In this exercise, we search 14 crystals of space group Pm-3m for one with an effective hole mass of 0.468 mₑ, to within 0.040 mₑ. Each candidate is calculated separately with r2SCAN in VASP 6.6.1. From earlier calculations we already know the band gap of every candidate. Here they are:

| candidate | band gap (eV) |
|---|---|
| Sr3PbO4 | 1.87 |
| Na4Br3Cl | 5.22 |
| Sr3PbS4 | 1.76 |
| Li12Bi3Sb | 0.83 |
| Ca3BiCl3 | 2.16 |
| CaZn3F8 | 4.56 |
| Sr3CaSe4 | 2.62 |
| Ca3ZnO4 | 1.67 |
| Ba3PbS4 | 2.07 |
| K4I3Cl | 4.74 |
| CaMg3Se4 | 2.13 |
| Sr3SnTe4 | 0.86 |
| Sr4Se3S | 2.71 |
| Hf3SnO8 | 1.16 |

To choose the next candidate, we use a trend seen in earlier results for crystals of space group Pm-3m: those with a larger band gap mostly have a larger effective hole mass.

1. Starting with Sr3PbS4, we get an effective hole mass of 0.181 mₑ.
2. Too low. Next is Sr3CaSe4, whose band gap is larger, at 2.62 eV. Its result is 0.455 mₑ.

That meets the target of 0.468 mₑ within the tolerance, so this is the crystal we wanted.